The aim of this search is to find the strain along [100] under uniaxial stress at which the band gap of Al2Ga3P5 (Cm) reaches 1.12 eV, within 0.02 eV. Each run is a WC calculation in GPAW 26.7.0. Before these calculations, the structures had been relaxed with a different method, LDA. Only the settings -3, -2, -1 and 0 % can be computed.

A first run is made at -1 %. It gives 1.35 eV. The value is too high. Since one run alone does not tell which direction lowers it, a second run follows at -2 %, giving 1.24 eV. A linear estimate from the last two results places the target near -3.1 %. The next run is therefore at -3 %, the closest setting available, and it gives 1.12 eV. This value matches 1.12 eV within the tolerance, which ends the search.